At which biaxial strain in the (100) plane does the minimum direct gap of AlGaO3 (Cm) reach 3.28 eV, within 0.01 eV? Calculations with PBE in SIESTA are used to answer this question. The crystal structures used here had previously been relaxed with PBEsol. Calculations are available only at the following settings: -0.75, 0, +0.75 and +1.5 %.

The search begins at 0 %, where the result is 3.31 eV. The value exceeds the target. Since one point alone gives no direction, a further run follows at -0.75 %, yielding 3.34 eV. A straight line through the last two runs reaches the target at about +0.75 %. The nearest available setting is +0.75 %, which gives 3.28 eV. The value is acceptably close to 3.28 eV, and no further runs are required.